The mean nearest-neighbour distance of WSi2 (I4/mmm) is to be brought to 2.6115 Å, within 0.0008 Å, by choosing the pressure. rVV10 calculations in VASP 6.6.1 are used. Calculations are available only at 0, 2, 4 and 6 GPa.

The search starts at 0 GPa. This gives 2.6273 Å. The last result was too high. In general, pressure usually brings the atoms closer together. This led to 4 GPa as the next setting, with a result of 2.6166 Å. A straight line through the last two runs reaches the target at about 5.9 GPa. The nearest available setting is 6 GPa. It gives 2.6115 Å. The result lies within the tolerance. No further runs were needed.